Strain along [001] under uniaxial stress and the minimum direct gap of Ba2TiSnO6 (P4/mmm)

The task is to locate the strain along [001] under uniaxial stress for which the minimum direct gap of Ba2TiSnO6 (P4/mmm) equals 1.62 eV, with a tolerance of 0.01 eV. All runs use AM05 in SIESTA. Structural relaxation preceded the calculations and was carried out with PBE. Runs can be carried out at 0, +0.75, +1.5 and +2.25 %, and at no other settings.

A first calculation is made at 0 % and gives 1.79 eV.
Because the opening run at the extreme end of the range already produced a value above the target, the search could move in one direction only. At +1.5 % the result was 1.68 eV.
Drawing a straight line through the two most recent results puts the target near +2.32 %. The closest setting that can be used, +2.25 %, yields 1.62 eV.
The result is close enough to the target value of 1.62 eV, so the search ends after three runs.